Goal: find the share of O replaced by F at which the lattice parameter c of NaCuO2 (C2/m) reaches 6.1847 Å, within 0.0020 Å. Calculations with MACE-MPA-0 in MACE answer this. Runs are possible only at 0, 8.33, 16.67 and 25 %.

Run one is at 0 % and gives 6.1717 Å. 16.67 % comes next, because the first run, made at an extreme setting, gave too low a value and left settings on one side only. Result: 6.1893 Å. With the target between the values at 0 % and 16.67 %, the run at 8.33 % gives 6.1803 Å. Search ends without a match. 6.1847 Å lies between the results of the neighbours 8.33 % and 16.67 %, yet both miss the tolerance. 8.33 % comes closest at 6.1803 Å, and linear interpolation puts the target near 12.4 %.